### Screening crystals that contain sulfur for a wanted value of band gap

I search 11 crystals that contain sulfur for a band gap of 4.74 eV, allowing 0.10 eV. One candidate at a time, I compute the band gap with LDA in the unnamed plane-wave code.

Below is the mean atomic mass of every candidate, known before the search.

```
candidate	structure	mean atomic mass (u)
SiS2	Ibam	30.74
BaS3	P-42_1m	58.38
HgS	zinc blende	116.33
CdS	zinc blende	72.23
ZnSO4	F-43m	26.91
PbSnS2	R-3m	97.51
ZnCu2GeS4	I-42m	49.17
LaPd3S4	Pm-3n	73.30
TiHgS3	cubic perovskite	68.93
In2Ni3S2	R-3m	67.12
La2S3	Pnma	74.80
```

In earlier results for crystals that contain sulfur, the band gap is mostly smaller when the mean atomic mass is higher. This tells me which candidate to try.

I begin with LaPd3S4 and get a band gap of 0.00 eV.

Since that falls short, I pick ZnSO4, with the lower mean atomic mass of 26.91 u. Its result is 4.73 eV.

This crystal meets the requirement, and the search ends.